Among 11 crystals that contain bismuth, we look for one with a formation energy of −1.115 eV/atom, within 0.080 eV/atom, calculating each candidate separately with LDA in the unnamed plane-wave code.

The table lists the mean nearest-neighbour distance of each candidate, taken from earlier calculations.

```
candidate	mean nearest-neighbour distance (Å)
BaBiAsO6 (P312)	1.9634
Cu3Au3Bi2 (Amm2)	2.6591
InBiTeO2 (I4mm)	2.4252
GaFe2BiO6 (R3)	1.9437
AlGa2InBi3As (Cm)	2.6023
Bi2SeO2 (I4/mmm)	2.4828
TaSn2BiO6 (I4/m)	2.1134
AlFe2BiO6 (R3)	1.9260
Ba2PbBiO6 (C2/m)	2.2553
Sc3BiTe5Se (Cm)	2.7775
In4Bi3Sb (P-43m)	2.8362
```

Within crystals that contain bismuth, those with a larger mean nearest-neighbour distance have mostly shown a higher formation energy in earlier results, and this guides the search. We start with Ba2PbBiO6, which gives −2.086 eV/atom. To bring the value up, the search moves to a larger mean nearest-neighbour distance. With 2.6591 Å, Cu3Au3Bi2 is chosen, and it gives 0.101 eV/atom. A linear estimate from the last two results places the target near a mean nearest-neighbour distance of 2.4346 Å. The closest remaining candidate is InBiTeO2 (2.4252 Å), which yields −1.106 eV/atom. That matches the target of −1.115 eV/atom, so this is the crystal that was sought.